We want to find the biaxial strain in the (0001) plane at which GaInAsP (P3m1) has an in-plane stress of -1.712 GPa, give or take 0.300 GPa. To get there, we run PET-OMAD-S in UPET 0.3.1. We can only run it at -2.4, -1.2, +1.2 and +2.4 %, so those are the settings to pick from.

We start at -2.4 % and get -3.251 GPa. We know that more stretching needs more tensile stress. With the current value too low, the sensible next step is -1.2 %, and that gives -1.522 GPa. This is close enough to -1.712 GPa, within the tolerance, so the search is done after two runs. Between the runs, exactly -1.712 GPa would fall at approximately -1.33 %, by interpolation.